We looked for a crystal among 12 crystals of three elements whose volume per atom is 15.784 Å³, within 0.500 Å³, calculating one candidate at a time using r2SCAN in the unnamed code.

We already know the mean atomic mass for all candidates, as shown below.

```
candidate,structure,mean atomic mass (u)
In2Ni3Sb,P6/mmm,88
FeSbO4,Cmmm,40
NbVO4,P2_1,35
ZrRuSi,Pnma,73
YTaO4,P-4m2,56
ZrNbO4,P4/mmm,41
HfWSi,I4mm,130
Al5AsP4,Imm2,33
RbAuTe2,P6_3/mmc,134
ScAlN2,Cm,25
MgHfSe3,R-3,88
Na2MnN2,P-3m1,26
```

The choice is guided by earlier results for crystals of three elements. In these, crystals with a higher mean atomic mass mostly also have a larger volume per atom. The first candidate is FeSbO4, whose volume per atom comes out at 11.104 Å³. That is too low, so a crystal with a higher mean atomic mass comes next: ZrRuSi, with a mean atomic mass of 73 u. It gives 16.124 Å³. The search is finished: this is the crystal that was sought, found after two runs.